Selecting the shear strain between [001] and [010] for a given mean nearest-neighbour distance in HfTi2Nb3C5N (Cm)

The aim is to determine the shear strain between [001] and [010] at which the mean nearest-neighbour distance of HfTi2Nb3C5N (Cm) reaches 2.1581 Å to within 0.0020 Å. The question is addressed through calculations with PBEsol in the unnamed code. Runs were possible at 0, +2.25, +4.5 and +6.75 % only, and the discussion below is confined to these settings.

The first calculation, at 0 %, gives 2.1643 Å. An extreme setting was chosen for the first run, and the result exceeds the target. Consequently the search is confined to one side of the range. The next run, at +4.5 %, returns 2.1442 Å. The straight line defined by the last two results crosses the target at roughly +1.4 %. The run at +2.25 %, the nearest setting, gives 2.1571 Å. With this result, the target of 2.1581 Å is met within the tolerance, and the search concludes after three runs.